### Tuning Rb2S (antifluorite) to a target strain normal to the plane by way of the biaxial strain in the (001) plane

Goal: find the biaxial strain in the (001) plane at which the strain normal to the plane of Rb2S (antifluorite) reaches 1.2 %, within 0.1 %. Calculations with MS2 in GPAW answer this. We can run at -1.6, -0.8, +0.8 and +1.6 %, nothing in between.

A first calculation at +1.6 % yields -1.1 %. Current result too low, and a crystal that is stretched in a plane usually gets thinner across it, so the search moves to -0.8 %. Result: 0.6 %.

By a straight line through the last two points, the target lies at about -1.65 %. The run at -1.6 %, the closest setting available, gives 1.2 %. Close enough to 1.2 %, and the search stops here.